Search among crystals of two elements for a crystal with a specified density of states near the Fermi level

Among 9 crystals of two elements, the aim was to find one with a density of states near the Fermi level of 0.8 states/eV per atom within 0.1 states/eV per atom. The density of states near the Fermi level was calculated for one candidate at a time with PBE in PySCF. Before the properties were calculated, each structure had been relaxed at the LDA level.

For all candidates, the mean atomic mass had been determined previously. The values are listed below.

| candidate | structure | mean atomic mass (u) |
|---|---|---|
| ZrN | NiAs type | 52.6 |
| W3Mo | Cmmm | 161.9 |
| GdN | rock salt | 85.6 |
| HfC | rock salt | 95.3 |
| TbAs | rock salt | 116.9 |
| LaSe | rock salt | 108.9 |
| InPd3 | Cu3Au type | 108.5 |
| ErAs | rock salt | 121.1 |
| MnIr | P4/mmm | 123.6 |

Candidates were selected using the trend found earlier for crystals of two elements: a higher mean atomic mass mostly came with a higher density of states near the Fermi level. For HfC, the first crystal calculated, the result was 0.1 states/eV per atom. As the last result was too low, the search moved to a higher mean atomic mass and took InPd3 (108.5 u), giving 0.8 states/eV per atom. With this result, the crystal that was looked for had been found.